**Finding the biaxial strain in the (0001) plane that gives CoPtO2 (R-3m) a target volume per atom**

The question is at which biaxial strain in the (0001) plane the volume per atom of CoPtO2 (R-3m) reaches 10.75 Å³, within 0.04 Å³. I answered it with PBE+U calculations in VASP 6.6.1. You can't pick an arbitrary value here. Runs are possible only at 0, +1.5, +3 and +4.5 %.

I started at 0 %, which gives 10.49 Å³.

The value so far is too low. Since stretching a crystal usually gives it more volume, the next setting to try is +1.5 %, and that gives 10.74 Å³.

That meets the target within the tolerance, and the search ends here.